**Search among tantalum-doped crystals that contain oxygen for a given change in volume per atom**

Target: a change in volume per atom of 1.5 %, within 0.1 %, among 16 tantalum-doped crystals that contain oxygen. Each candidate is calculated in turn with PBEsol in VASP 6.6.1. The table lists the distance to the site's neighbours of the candidates, taken from earlier calculations.

```
candidate   crystal structure                      defect  mean distance to neighbours (Å)
WSnO5                      Pm  Ta-doped, cell of 28 atoms                             2.00
Ba2Zr7O16                 R-3  Ta-doped, cell of 25 atoms                             2.02
Sr3V2O8                  R-3m  Ta-doped, cell of 26 atoms                             1.84
MoO3                ReO3 type  Ta-doped, cell of 32 atoms                             1.95
Hf2SiSnO8               I-4m2  Ta-doped, cell of 24 atoms                             1.98
HfTi2VO8                   Pm  Ta-doped, cell of 24 atoms                             1.93
OsO2                 P4_2/mnm  Ta-doped, cell of 24 atoms                             2.02
Sr2HfTiO6                I4/m  Ta-doped, cell of 40 atoms                             1.99
Ba2ZnWO6                Fm-3m  Ta-doped, cell of 40 atoms                             1.99
Li2ZrMoO6                  R3  Ta-doped, cell of 40 atoms                             2.00
KSrNbPO6                F-43m  Ta-doped, cell of 40 atoms                             2.02
BaNaHfNbO6              F-43m  Ta-doped, cell of 40 atoms                             1.99
K2WO4                    C2/m  Ta-doped, cell of 28 atoms                             1.86
TiWO5                  Pmc2_1  Ta-doped, cell of 28 atoms                             1.93
Ba2TiNbO6              P4/mmm  Ta-doped, cell of 40 atoms                             2.01
TiO2                 I4_1/amd  Ta-doped, cell of 30 atoms                             1.97
```

For tantalum-doped crystals that contain oxygen, earlier results show that a larger distance to the site's neighbours mostly goes with a smaller change in volume per atom, and the choice of candidates follows this.

The search begins with Ta-doped Sr3V2O8, at 3.1 %. The result is too high. Next is Ta-doped HfTi2VO8, whose distance to the site's neighbours is larger (1.93 Å), giving 3.0 %. This is too high, so a crystal with a larger distance to the site's neighbours is next: Ta-doped WSnO5, at 2.00 Å. It gives 0.4 %. A straight line through the last two results puts the target at a distance to the site's neighbours of about 1.97 Å. Of those left, Ta-doped TiO2 comes nearest (1.97 Å) and gives 1.4 %. The result is within tolerance, and the search ends with this crystal after four runs.